I looked for the pressure at which the band gap of CdTe (zinc blende) comes to 0.784 eV, within 0.020 eV, using PBEsol in VASP 6.6.1. The available settings for runs are 0, 2, 4 and 8 GPa, and no others.

The first run, at 0 GPa, gives 0.645 eV.

With the first run at the limit of the range giving a value that was too low, every remaining setting lies on one side of it. Next in line was 2 GPa, which gave 0.775 eV.

At 2 GPa the result, 0.775 eV, meets the target of 0.784 eV. That took two runs.